Which of 9 films that contain lead has a band gap of 0.93 eV, within 0.10 eV? The band gap is calculated with PBE in Quantum ESPRESSO 7.5, one candidate at a time.

From previous calculations, the mean nearest-neighbour distance of every candidate is known. The table lists them.

| candidate | crystal structure | film | mean nearest-neighbour distance (Å) |
|---|---|---|---|
| SiGePb4(101) | P4/mmm | 4.1 Å | 2.82 |
| SnPb2S3(110) | I4/mmm | 8.9 Å | 2.87 |
| Pb2SeS(11-20) | R-3m | 6.5 Å | 2.94 |
| LiPbIO(010) | C2/m | 4.1 Å | 2.11 |
| HfPbS3(010) | Pnma | 7.6 Å | 2.45 |
| Pb3SeS2(100) | Imm2 | 8.6 Å | 2.82 |
| ZrTiPb2O6(010) | Amm2 | 12.0 Å | 2.03 |
| Cd4PbSe5(100) | Imm2 | 8.9 Å | 2.67 |
| CdPtPb(100) | P4/nmm | 14.2 Å | 2.78 |

Earlier results for films that contain lead show that those with a larger mean nearest-neighbour distance mostly have a smaller band gap, which helps guide the choice. The search opens with Pb2SeS(11-20), and the result is 0.00 eV. The result is below the target. Moving to a smaller mean nearest-neighbour distance, we try CdPtPb(100) (2.78 Å), which gives 0.00 eV. That is too low, so a crystal with a smaller mean nearest-neighbour distance is next: HfPbS3(010), whose mean nearest-neighbour distance is 2.45 Å. It gives 1.92 eV. The last two results, taken on a straight line, suggest a mean nearest-neighbour distance of roughly 2.62 Å. Nearest to that among the rest is Cd4PbSe5(100) (2.67 Å), giving 1.30 eV. Result: no crystal found. The expected mean nearest-neighbour distance is somewhere between 2.67 Å and 2.78 Å, going by the data so far and the rule used to pick candidates. No untried candidate lies in that interval. For reference, the closest value came from Cd4PbSe5(100): 1.30 eV.